## Finding a wanted minimum direct gap among crystals that contain oxygen

Aim: among 8 crystals that contain oxygen, find one with a minimum direct gap of 1.0 eV, within 0.1 eV. Candidates are calculated one by one with PBEsol in the unnamed plane-wave code. Earlier calculations give the formation energy of each candidate:

| candidate | structure | formation energy (eV/atom) |
|---|---|---|
| NaBiO3 | R3c | −1.154 |
| LaBiO4 | C2/c | −2.035 |
| Zr4TiO10 | R-3m | −3.345 |
| BaSrZrTiO6 | Pmm2 | −3.283 |
| Mg2Cd3Sn3O8 | C2 | −1.424 |
| Li2WPbO6 | P4/m | −1.656 |
| Ca2LaTaO6 | C2/m | −3.142 |
| Zr2HfSnS2O6 | Fmm2 | −2.518 |

Earlier results for crystals that contain oxygen show that a higher formation energy mostly goes with a smaller minimum direct gap, which guides the choice.

Li2WPbO6 comes first. Its minimum direct gap is 0.2 eV. The result is too low. Next comes LaBiO4, whose formation energy is lower (−2.035 eV/atom). It gives 1.0 eV. This is the crystal that was wanted, and the search ends.